# Finding the biaxial strain in the (0001) plane that gives Al (P6_3/mmc) the wanted density

At which biaxial strain in the (0001) plane does Al (P6_3/mmc) have a density of 2.713 g/cm³? We accept a deviation of 0.004 g/cm³. The calculations use PBEsol in VASP 6.6.1. Only the settings 0, +1, +2 and +3 % can be used for the runs.

First we calculate at 0 %. This gives 2.758 g/cm³.

The current value is too high. Because stretching a crystal usually lowers its density, the next setting is +1 %. This run gives 2.715 g/cm³.

This lies within the tolerance. The search took two runs.